**Finding the strain along [110] under uniaxial stress at which CdSe (zinc blende) reaches a target transverse strain**

At what strain along [110] under uniaxial stress is the transverse strain of CdSe (zinc blende) -0.5 %, to within 0.1 %? We find out with bond-order calculations in LAMMPS. Runs are possible only at -3, -1.5, +1.5 and +3 %.

The first try uses +3 % and yields -1.0 %.

Because a crystal that is stretched in one direction usually shrinks across it, a value that is too low calls for a step toward +1.5 %. That run yields -0.5 %. That is within the tolerance. The search ends after two runs.